At which biaxial strain in the (001) plane does GaInP2 (P-4m2) have a minimum direct gap of 1.845 eV, within 0.020 eV? The calculations below, done with HSE06@PBE in GPAW, answer this. The structures used here were relaxed beforehand with PBEsol. The setup allows runs at -1.5, 0, +1.5 and +3 % and at no other settings.

I started at 0 %, which gives 1.768 eV.

Too low. One point does not tell which way to move, so the next run is at −1.5 % and gives 1.841 eV. That is within the tolerance of the target, so the search ends here.